The question addressed was at what share of Tl replaced by Zn the volume per atom of LaTl (CsCl type) would be 27.7 Å³, with a tolerance of 0.4 Å³. It was answered by a series of PET-OMat-S calculations in UPET. Runs were possible only at the following settings: 0, 33.3, 66.7 and 100 %.

The search began at 0 %, where the result was 31.8 Å³. Because the opening run sat at an extreme of the range and its result exceeded the target, the search continued from the one side left open. Setting 66.7 % was tried next and yielded 28.5 Å³. The change was in the right direction but insufficient, so the setting was moved on to 100 %, which gave 26.6 Å³. Between the neighbouring settings 66.7 % and 100 % the value passed the target of 27.7 Å³, yet both results remained outside the tolerance. Setting 66.7 % gave the closest value, 28.5 Å³, and a straight line through the two results reached the target near 81 %.